The goal is to find the strain along [010] under uniaxial stress at which the mean nearest-neighbour distance of Si3Ge2SnN8 (Pm) comes to 1.7872 Å, give or take 0.0005 Å. The tool for this is PBE, run in VASP. Runs were possible at a fixed set of values, namely -2, -1, 0, +1 and +2 %.

The first run, at 0 %, gives 1.7920 Å. The result is too high. Basic physics says that stretching a crystal usually moves its atoms apart. This makes -1 % the sensible next setting. It returns 1.7895 Å. A linear estimate from the last two runs puts the target near -1.9 %. We run at -2 %, the nearest setting. The result is 1.7871 Å. The value falls within the tolerance. With three runs, the search is complete.